Among 12 crystals with the zinc-blende structure, the task is to find a crystal whose band gap is 1.28 eV to within 0.10 eV. The band gap is calculated with HSE06, in PySCF 2.15.1, candidate by candidate. The geometries used were relaxed with PBEsol in advance. Listed below is the mean atomic mass of each candidate, known beforehand.

```json
[
  {"candidate": "HgTe", "mean atomic mass (u)": 164.09},
  {"candidate": "BSb", "mean atomic mass (u)": 66.28},
  {"candidate": "AgCl", "mean atomic mass (u)": 71.66},
  {"candidate": "HgS", "mean atomic mass (u)": 116.33},
  {"candidate": "SiSn", "mean atomic mass (u)": 73.40},
  {"candidate": "AlN", "mean atomic mass (u)": 20.49},
  {"candidate": "AlP", "mean atomic mass (u)": 28.98},
  {"candidate": "GaN", "mean atomic mass (u)": 41.87},
  {"candidate": "AgI", "mean atomic mass (u)": 117.39},
  {"candidate": "AuI", "mean atomic mass (u)": 161.94},
  {"candidate": "CdSe", "mean atomic mass (u)": 95.69},
  {"candidate": "HgSe", "mean atomic mass (u)": 139.78}
]
```

The choice is guided by earlier results for crystals with the zinc-blende structure: where the mean atomic mass is higher, the band gap is mostly smaller.

Starting with AgCl, the calculated band gap is 2.01 eV. As the value is above the target, HgS is chosen next for its higher mean atomic mass of 116.33 u. It yields 0.00 eV. The straight line through the two latest results meets the target at a mean atomic mass near 87.88 u. The next candidate, CdSe (95.69 u), returns 1.23 eV. The search ends with this crystal, which meets the target after three runs.